## Lattice parameter c of TaNbV2Si4 (Pmmm) as a function of pressure

Target: a lattice parameter c of 7.480 Å for TaNbV2Si4 (Pmmm), within 0.005 Å. Setting: pressure. Method: WC in SIESTA 5.4.2. The available settings are limited to 0, 4, 8 and 16 GPa.

The first run, at 4 GPa, gives 7.546 Å. The value so far is too high. Since pressure usually shortens the lattice parameters, the next run uses 8 GPa, which gives 7.520 Å. By a linear estimate from the last two points, the target sits at about 14.2 GPa. The run at 16 GPa, the closest available, gives 7.477 Å. That is within tolerance of the target, so the search stops here after three runs.